Finding the right strain along [001] under uniaxial stress for a target band gap of Cd6TeSe3S2 (Pm)

We want to find the strain along [001] under uniaxial stress at which Cd6TeSe3S2 (Pm) has a band gap of 1.129 eV, to within 0.006 eV. The calculations use HSE06@PBE in GPAW. The structures used here had already been relaxed with r2SCAN. Keep in mind that the runs are limited to -1.6, -0.8, 0, +0.8 and +1.6 %.

We start at +1.6 % and get 1.011 eV. We started at the edge of the range and landed too low. From here the search can only go one way, so we try 0 %. This gives 1.078 eV.

Right direction, too small a step. Going on to −0.8 % gives 1.107 eV. From a linear estimate, the target should lie near −1.41 %. The closest setting available is −1.6 %, giving 1.132 eV. This lands close enough to 1.129 eV, and we stop.